We seek the thickness of a film with (101) faces at which TiO2 (I4_1/amd) has an electron affinity of 4.643 eV, to within 0.020 eV, and determine it with r2SCAN calculations in the unnamed plane-wave code. We are restricted to the settings 3.5, 7, 10.5 and 14 Å, since these are the only ones for which calculations can be run.

A first calculation at 14 Å yields 4.976 eV.

The first run used a setting at one end of the available range, and its value came out too high. Only the settings on one side of it therefore remain, and the next is 10.5 Å, which gives 4.888 eV.

We moved the right way, though not far enough, and so continue to 7 Å, which yields 4.743 eV.

Continuing in the same direction to 3.5 Å, since the last step fell short, we find 4.642 eV.

The target of 4.643 eV is thus met within the tolerance, and the search ends.